### Biaxial strain in the (11-20) plane needed to reach a target volume per atom in NbGaC2 (P6_3mc)

At which biaxial strain in the (11-20) plane does the volume per atom of NbGaC2 (P6_3mc) reach 13.146 Å³, within 0.030 Å³? This is answered here by calculations with WC in SIESTA. The data set covers the settings -1.5, 0, +1.5 and +3 % and no others.

The first run, at +1.5 %, gives 13.584 Å³. Because stretching a crystal usually gives it more volume, a result that is too high tells us which side to search on. The next run uses 0 % and gives 13.354 Å³. A linear estimate from the last two results puts the target near −1.4 %. We run the closest available setting, −1.5 %, and obtain 13.145 Å³. Since this lies within the tolerance, the search is finished.

All runs discussed so far are collected in the following table, in the order they were made.

| strain (%) | volume per atom (Å³) |
|---|---|
| 1.5 | 13.584 |
| 0 | 13.354 |
| −1.5 | 13.145 |